For Sc2Co (I4/mcm), the question was at which thickness of a film with (101) faces its surface energy would equal 1.322 J/m², within 0.001 J/m². It was answered with PBE calculations run in VASP 6.6.1. Runs were possible only at 4.2, 6.3, 8.4 and 10.5 Å.

The first run, at 6.3 Å, gave 1.318 J/m². Since the result was too low and a single run did not show the direction, 4.2 Å was tried next. The value there was 1.234 J/m². The step had been in the wrong direction. A run at 10.5 Å, on the opposite side, gave 1.322 J/m². The result matched the target of 1.322 J/m² within the tolerance, and no further runs were made.

The table below lists all runs described above, in the order in which they were made.

| thickness (Å) | surface energy (J/m²) |
|---|---|
| 6.3 | 1.318 |
| 4.2 | 1.234 |
| 10.5 | 1.322 |